Out of 12 point defects in crystals that contain selenium, one with a change in volume per atom of −1.586 % is sought, within 0.200 %. Each candidate is calculated in turn with r2SCAN+D3(BJ) in VASP.

The distance to the site's neighbours of each candidate is known from earlier calculations:

```
candidate,crystal structure,defect,mean distance to neighbours (Å)
TiNbSe,P4/nmm,"Te-doped, cell of 24 atoms",2.804
ZrSn3Se8,P-3m1,12.5% I,3.064
HfTiTe2Se2,Pm,"As-doped, cell of 24 atoms",2.570
W2Te2SeS,P3m1,"Bi-doped, cell of 24 atoms",2.855
SiSe2,Ibam,"P-doped, cell of 36 atoms",2.232
W4Te2Se3S3,P3m1,"Bi-doped, cell of 36 atoms",2.894
Sn4SeS7,Cm,14.3% As,2.749
NbWSe2S2,P-6m2,25% Sb,3.000
Nb2W2Se7S,Pm,7.14% Sb,2.903
GaSe,P-6m2,"Si-doped, cell of 32 atoms",2.367
HfSnSe4,P-3m1,"As-doped, cell of 24 atoms",2.718
HfSeS,P-3m1,"Sb-doped, cell of 24 atoms",2.891
```

In point defects in crystals that contain selenium, as earlier results show, the change in volume per atom mostly rises with the distance to the site's neighbours: a larger distance to the site's neighbours goes with a larger change in volume per atom. This guides the search. The search starts with Bi-doped W2Te2SeS, which gives 1.591 %. The value lies above the target, so the next candidate needs a smaller distance to the site's neighbours. As-doped HfTiTe2Se2, with 2.570 Å, gives −1.583 %. That matches the target of −1.586 %, so this is the crystal sought. The search stops here.